Among 10 crystals of space group P4mm that contain fluorine, which one has a density of 5.876 g/cm³ to within 0.050 g/cm³? I find out by calculating candidates one by one with PBE+D3(BJ), in VASP.

I list the candidates with their mean atomic mass, which is known in advance.

| candidate | mean atomic mass (u) |
|---|---|
| AlCuCl2F2 | 33 |
| CuSbI2F2 | 80 |
| CuSbCl2F2 | 49 |
| AuSbBr2F2 | 86 |
| Sr2SnPbF8 | 54 |
| LiSbBr2F2 | 54 |
| AgSbBr2F2 | 71 |
| CuSbBr2F2 | 64 |
| InCuCl2F2 | 48 |
| Ca2SnPbF8 | 47 |

Among crystals of space group P4mm that contain fluorine, a higher mean atomic mass has mostly gone with a higher density in earlier results. I let this guide which candidate to try.

For CuSbBr2F2, the first candidate, the result is 5.377 g/cm³. That is too low, so I turn to a crystal with a higher mean atomic mass: AgSbBr2F2, whose mean atomic mass is 71 u. It gives 5.599 g/cm³. A linear estimate from the last two results places the target near a mean atomic mass of 80 u. The closest remaining candidate is CuSbI2F2 (80 u). It gives 5.901 g/cm³. This crystal meets the target of 5.876 g/cm³, so the search ends here.